Volume per atom of CsPbCl3 (cubic perovskite) as a function of biaxial strain in the plane normal to [001]

The question is what biaxial strain in the plane normal to [001] brings the volume per atom of CsPbCl3 (cubic perovskite) to 35.1 Å³, give or take 0.1 Å³. It is settled by LDA calculations in the unnamed code. Calculations are limited to 0, +0.6, +1.2, +1.8, +2.4 and +3 %.

A first run is made at +1.2 %. It gives 34.4 Å³. So far the result is too low. It is known that stretching a crystal usually gives it more volume. The search therefore moves to +1.8 %, which gives 34.7 Å³.

On a linear estimate the target lies at about +2.60 %. The nearest setting that can be used is +2.4 %. It gives 35.1 Å³. That is within the tolerance, so the search ends here.

The runs so far, listed in the order in which they were carried out.

| strain (%) | volume per atom (Å³) |
|---|---|
| 1.2 | 34.4 |
| 1.8 | 34.7 |
| 2.4 | 35.1 |